**How the biaxial strain in the (001) plane can be chosen to give SnS2 (Fd-3m) a set band gap**

The question for SnS2 (Fd-3m) is this: at which biaxial strain in the (001) plane does its band gap come to 1.94 eV, within 0.01 eV? Calculations with HSE06@PBE in GPAW 26.7.0 will tell us. Before these calculations were made, the crystal structures had been relaxed with a different method, PBE. Here the choice is limited: a run can be performed at 0, +0.75, +1.5 and +2.25 %, and at no other setting.

We begin at 0 %, where the calculation yields 2.02 eV. The first run was made at one end of the range of settings, and its value came out too high. Only settings on one side of it are left to try, so we turn next to +0.75 %, which gives 1.98 eV. A linear estimate from the last two runs places the target near +1.50 %. The nearest setting we can use is +1.5 %, and there the calculation gives 1.94 eV. At +1.5 % we have 1.94 eV, close enough to 1.94 eV, and the search is complete after three runs.